The question for GeC (P-6m2) is at which share of Ge replaced by Si its lattice parameter a reaches 3.1278 Å, within 0.0070 Å. We are answering it with PBEsol calculations in VASP. For now, the set of settings we can run is limited to 0, 16.7, 50, 83.3 and 100 %.

The first run, at 100 %, gives 3.0679 Å.

A value that is too low from the very end of the range narrows things down to one side. Our next run therefore used 83.3 %, and it returned 3.0883 Å.

Drawing a straight line through the last two results puts the target near 51 %. We ran the closest available setting, 50 %, and got 3.1294 Å.

We are now within the tolerance of the target, so no further runs are needed. In total the search took three runs.